We search for the biaxial strain in the (100) plane that brings the volume per atom of Ge2SnPb (Pmm2) to 30.84 Å³, allowing 0.03 Å³, using PBEsol in CP2K 2026.2. The available runs cover -2.4, -1.6, -0.8 and 0 % and no other settings.

Starting from 0 %, the calculation returns 31.48 Å³. Setting -1.6 % is tried next and gives 31.04 Å³. The choice follows from the last result being too high, since stretching a crystal usually gives it more volume. Drawing a straight line through the last two points gives about -2.33 %. The nearest setting we can use, -2.4 %, yields 30.84 Å³. That meets the target of 30.84 Å³ within the tolerance. The search ends after three runs.

Every run described above appears in the following table, in order of execution.

```
strain (%)	volume per atom (Å³)
0	31.48
-1.6	31.04
-2.4	30.84
```